Find the pressure for which the isotopically pure lattice thermal conductivity at 300 K of B (R-3m) equals 140.2 W/(m K), within 2.0 W/(m K). The calculations use PET-MAD-S 1.6 and run in UPET 0.3.1. A calculation is possible at 0, 2.5, 5, 7.5 and 10 GPa, but at no other setting.

The first run is at 0 GPa. It gives 109.8 W/(m K).

Since the first run sits at the end of the range and gives a value that is too low, only one direction is open. We try 2.5 GPa. This gives 118.8 W/(m K).

A straight line through the last two runs reaches the target at about 8.4 GPa. The nearest setting available is 7.5 GPa. It gives 133.0 W/(m K).

The last two runs define a straight line. On it, the target lies at roughly 10.0 GPa. The closest setting we can use is 10 GPa, which gives 140.1 W/(m K).

This is within the tolerance, so the search ends.